We look for the biaxial strain in the (001) plane that gives CaSe (rock salt) a band gap of 1.86 eV, to within 0.01 eV, using AM05 in ABINIT. The structures come from an earlier relaxation with PBEsol, a different method from the one used here. The only settings we can calculate are -3, -2, -1 and 0 %.

First run at 0 %: 1.91 eV. At the extreme setting tried first, the value is too high, so only one direction is open. The next run takes -2 % and returns 1.80 eV. Drawing a straight line through the last two points puts the target near -0.9 %. At -1 %, the nearest option, we obtain 1.86 eV. The value is close enough to 1.86 eV, so the search closes after three runs.